We want the mean nearest-neighbour distance of ZnCoO2 (P3m1) to come to 1.974 Å, within 0.001 Å, by changing the biaxial strain in the (0001) plane. Calculations with rigid-ion Morse in LAMMPS 22 Jul 2025 show when it does. The choice is limited to -2.4, -1.2, 0, +1.2 and +2.4 %, the only settings at which runs can be made.

At 0 %, the first result is 1.970 Å. Because stretching a crystal usually moves its atoms apart, a value that is too low points to +2.4 %. That run gives 1.982 Å. Draw a straight line through the last two results: it hits the target near +0.8 %. The nearest setting we can use is +1.2 %, and it gives 1.976 Å. The target of 1.974 Å lies between the results for 0 % and +1.2 %, yet both miss the tolerance. We therefore report +1.2 %, the closer one, with 1.976 Å. Drawing a line between the two results, we would reach the target near +0.8 %.